The task: find the biaxial strain in its plane at which Si3H (single layer) has an ionisation energy of 4.503 eV, give or take 0.020 eV. Each trial is an LDA calculation run in GPAW. The available settings are limited to -2, -1, 0, +1 and +2 %.

The first run, at 0 %, gives 4.710 eV.

Since the result is too high and one point says nothing about the trend, we also try -2 %. This gives 4.497 eV. That is within the tolerance of the target, so no further runs are needed.